I looked for a crystal among 13 crystals that contain bismuth with a formation energy of -2.103 eV/atom, give or take 0.090 eV/atom. Each candidate was calculated in turn with HSE06 in VASP. The mean nearest-neighbour distance of each candidate is already known from earlier calculations, and I list it in the table below.

| candidate | mean nearest-neighbour distance (Å) |
|---|---|
| Ba2Ca2BiSbS (I4mm) | 3.025 |
| BiSb2As5Te6 (Pm) | 2.744 |
| BaSrScBiO6 (R3) | 2.197 |
| Bi2O3 (P-3m1) | 2.360 |
| InBiO3 (Cm) | 2.087 |
| ZnSiBiSb (I2_12_12_1) | 2.630 |
| BaBiO3 (R-3) | 2.250 |
| ScAg2BiS4 (P2/m) | 2.681 |
| AlBiO3 (R-3c) | 1.999 |
| TaBiO4 (I4_1/amd) | 1.934 |
| BaCa2PbBiSbS (I4mm) | 2.911 |
| NbRuBi (half-Heusler) | 2.698 |
| MgSnBiP (I2_12_12_1) | 2.642 |

For crystals that contain bismuth, earlier results point to a pattern: a larger mean nearest-neighbour distance usually comes with a higher formation energy. That is what I went by here.

First candidate: ZnSiBiSb, with 0.075 eV/atom. Too high. I moved to TaBiO4, whose mean nearest-neighbour distance is smaller at 1.934 Å, and got -2.129 eV/atom. That is close enough to -2.103 eV/atom, so the search ends with this crystal.